# Tuning the mean nearest-neighbour distance of Ga2InSe2S (single layer) by share of Ga replaced by Al

The question is at which share of Ga replaced by Al the mean nearest-neighbour distance of Ga2InSe2S (single layer) reaches 2.4253 Å, within 0.0010 Å. I answer it with PBEsol calculations in GPAW 26.7.0. I can run the calculations only at the following settings: 0, 25, 50, 75 and 100 %.

The first run, at 100 %, gives 2.4149 Å. The first run, at the extreme end of the available settings, gave a result that was too low, so only the settings on one side of it remain. I continue with 75 %, which gives 2.4195 Å.

From a straight line through the last two results, I expect the target near 43 %. At 50 %, the nearest setting I can use, the result is 2.4251 Å. This is within the tolerance, so I stop here.

All runs described so far are summarized below in the order in which I carried them out.

| share replaced (%) | mean nearest-neighbour distance (Å) |
|---|---|
| 100 | 2.4149 |
| 75 | 2.4195 |
| 50 | 2.4251 |